The question is at which strain along [001] under uniaxial stress the uniaxial stress of Li2Se (antifluorite) reaches 0.5 GPa, within 0.1 GPa, and PBE calculations in VASP are used to find it. The choice is restricted to -1.6, -0.8, +0.8 and +1.6 %, since those are the only settings at which runs can be made.

The first run, at −1.6 %, gives −1.0 GPa. Because more stretching needs more tensile stress, a result that is too low points toward +0.8 %. Running that setting gives 0.5 GPa. That is within the tolerance of the target, so the search stops here.